The aim is to find the pressure that gives SnSiO4 (Pmmm) a lattice parameter b of 6.355 Å, within 0.010 Å. This is worked out with a series of calculations using PBE+D3(BJ) in CP2K 2026.2. Only 0, 5, 10 and 20 GPa are available as settings for the runs.

To begin with, a run at 0 GPa gives 6.386 Å. With the current value too high, we can use a simple physical fact. Pressure usually shortens the lattice parameters. Following this, the search moves to 5 GPa and obtains 6.329 Å. Neither 0 GPa nor 5 GPa works. These neighbouring settings give results on either side of the target of 6.355 Å, but both fall outside the tolerance. The best we can do is 5 GPa, which gives 6.329 Å, while a straight line between the two results crosses the target at about 2.7 GPa.